## Finding the biaxial strain in the (0001) plane that gives GaInSeS (P3m1) a chosen mean nearest-neighbour distance

What biaxial strain in the (0001) plane brings the mean nearest-neighbour distance of GaInSeS (P3m1) to 2.4952 Å? We accept anything within 0.0020 Å and find it with PBE+D3(BJ) calculations in GPAW. The list of possible settings is short: -2.4, -1.2, 0, +1.2 and +2.4 %. Nothing outside that list can be run.

At 0 %, our first calculation comes out at 2.5048 Å.

The value so far is too high. We know that stretching a crystal usually moves its atoms apart, so the next setting should be on the side this points to. That is -1.2 %, and it gives 2.4950 Å.

This is close enough to 2.4952 Å, and we can stop after two runs.